The strain normal to the plane of In2AsN (P3m1) as a function of biaxial strain in the (0001) plane

For In2AsN (P3m1), we need the biaxial strain in the (0001) plane at which its strain normal to the plane comes to -0.4 % within 0.1 %. We find it with MACE-MPA-0 runs in MACE. Runs can only be done at -1, -0.5, +0.5 and +1 %.

The first run, at -1 %, gives 0.8 %. Next comes -0.5 %, chosen because a crystal that is stretched in a plane usually gets thinner across it and the value so far is too high. This run gives 0.4 %.

Next, a linear estimate: about +0.50 %. The nearest available setting is +0.5 %, and it gives -0.4 %. That is close enough to the target of -0.4 %, and the search stops here.